For WTeS (P-6m2), the biaxial strain in the (0001) plane is varied until the calculated density equals 9.16 g/cm³ within 0.03 g/cm³. All runs use PET-MAD-S 1.6+D3(BJ) in UPET 0.3.1. Only the following settings can be evaluated: -2.4, -1.2, 0, +1.2 and +2.4 %.

At 0 %, the initial run gives 8.95 g/cm³. With the result too low, the next setting is chosen on the side indicated by physics: stretching a crystal usually lowers its density. The run at -1.2 % returns 9.14 g/cm³. This satisfies the tolerance, and the search is concluded.